### Which of the films with (110) faces that contain oxygen has the wanted ionisation energy

Which crystal, of 9 films with (110) faces that contain oxygen, reaches an ionisation energy of 8.245 eV, within 0.060 eV? Candidates are calculated singly with r2SCAN in GPAW.

Each candidate's band gap is already known from earlier calculations, as listed below.

| candidate | crystal structure | film | band gap (eV) |
|---|---|---|---|
| HfSnO4(110) | I4_1md | 9.7 Å | 3.022 |
| TaRhO4(110) | I4_1md | 9.5 Å | 0.804 |
| Cd2Sn3O8(110) | C2/m | 10.9 Å | 1.546 |
| Ge2N2O(110) | Cmc2_1 | 4.9 Å | 2.432 |
| AlPO4(110) | C222_1 | 5.1 Å | 6.599 |
| Nb2O5(110) | C2/m | 11.0 Å | 2.781 |
| LuPO4(110) | I4_1/amd | 7.2 Å | 5.181 |
| Ta2O5(110) | C2/c | 9.1 Å | 3.473 |
| ZrO2(110) | I4_1/amd | 7.1 Å | 3.752 |

For films with (110) faces that contain oxygen, earlier results link a larger band gap to a higher ionisation energy in most cases, which helps pick the next candidate.

The first candidate is TaRhO4(110), with an ionisation energy of 6.732 eV. Too low. Next comes Ta2O5(110), with a larger band gap of 3.473 eV. Result: 6.860 eV. Since the value is too low, AlPO4(110) is tried next for its larger band gap of 6.599 eV. It gives 8.818 eV. By a straight line through the two latest results, the target lies near a band gap of 5.684 eV. LuPO4(110), at 5.181 eV, is nearest and gives 7.767 eV. The search ends here without a match. Going by the results so far and the search rule, the wanted crystal should have a band gap between 5.181 eV and 6.599 eV. None of the untried candidates falls in that range. The closest result was that of LuPO4(110), at 7.767 eV.